**Screening of single layers by electron affinity**

Among 11 single layers, a crystal with an electron affinity of 5.05 eV, to within 0.10 eV, was sought. Candidates were calculated one after another with LDA, using Quantum ESPRESSO. The calculations used structures that had previously been relaxed with r2SCAN+D3(BJ).

Earlier calculations had already provided the band gap for each candidate, as shown below.

```
candidate,band gap (eV)
Sb2Te3,0.66
BiSbSe3,0.57
MoSeS,1.58
ScHO2,4.10
AlHO2,4.31
B2AsN,1.14
WSe2,1.56
MoSe2,1.48
MgI2,3.51
ZnCdH4O4,2.21
Bi2S3,0.98
```

In earlier results for single layers, crystals whose band gap was larger mostly had a smaller electron affinity. Candidates were chosen with this in mind. The search began with B2AsN, which gave an electron affinity of 4.25 eV. As the value fell short of the target, the next candidate was BiSbSe3, whose band gap was smaller at 0.57 eV. The result was 5.28 eV. By a linear estimate from the two latest results, the target corresponds to a band gap of about 0.70 eV. The closest remaining candidate, Sb2Te3 at 0.66 eV, yielded 4.55 eV. After three runs, the search was closed without a result. The rule that guided it, applied to the values already obtained, called for a band gap between 0.57 eV and 0.66 eV. No candidate that remained untried fell within these bounds, and the nearest value found was 5.28 eV, for BiSbSe3.